# Density of NiPd (WC type) as a function of biaxial strain in the (10-10) plane

Goal: the biaxial strain in the (10-10) plane where NiPd (WC type)'s density comes to 10.67 g/cm³, within 0.01 g/cm³. Calculations are done with PBEsol in SIESTA 5.4.2. Runs are possible only at 0, +0.75, +1.5 and +2.25 %.

First run: 0 %. Result: 10.73 g/cm³. At this point the value is too high. The next setting follows from a known fact: stretching a crystal usually lowers its density. So we take +0.75 %. This gives 10.67 g/cm³. The result is close enough to 10.67 g/cm³. The search ends after two runs.